Which of the crystals of space group I4_1/a that contain oxygen has the linear thermal expansion coefficient at 300 K I need

The question is which of 9 crystals of space group I4_1/a that contain oxygen has a linear thermal expansion coefficient at 300 K of 4.15 ×10⁻⁶/K, within 0.20 ×10⁻⁶/K. I calculated candidates one at a time using PBEsol in VASP 6.6.1. I collected the bulk modulus of the candidates from earlier calculations in this table:

| candidate | bulk modulus (GPa) |
|---|---|
| RbTcO4 | 20 |
| BaMoO4 | 63 |
| HfSiO4 | 257 |
| CaMoO4 | 82 |
| SrMoO4 | 72 |
| BiVO4 | 138 |
| InAsO4 | 158 |
| GeSnO4 | 190 |
| SnSiO4 | 205 |

The choice follows a trend seen earlier among crystals of space group I4_1/a that contain oxygen, where a higher bulk modulus mostly goes with a smaller linear thermal expansion coefficient at 300 K. I started with SnSiO4, which gives 6.53 ×10⁻⁶/K. Above the target, so I went to a higher bulk modulus. HfSiO4 (257 GPa) gives 4.23 ×10⁻⁶/K. This is the crystal I was looking for, so the search ends here.